**Finding the share of Ti replaced by Zr at which HfTiO (P2/m) reaches a target lattice parameter c**

Calculations at the r2SCAN level in VASP 6.6.1 were used to locate the share of Ti replaced by Zr at which HfTiO (P2/m) attains a lattice parameter c of 5.3152 Å, to within 0.0100 Å. Runs can be carried out only at 0, 25, 50, 75 and 100 %, with no intermediate settings.

Starting at 50 %, we obtain 5.4789 Å. This exceeds the target, so a second run at 75 % was needed to see which way to proceed, and it gives 5.5446 Å. The value moved away from the target. Going in the opposite direction, to 25 %, gives 5.3987 Å. The last step went in the right direction but not far enough, so we continued further to 0 %, which gives 5.3146 Å. This value is within the tolerance, so the search ends after four runs. Interpolated between the runs, the setting giving precisely 5.3152 Å lies at about 0.2 %.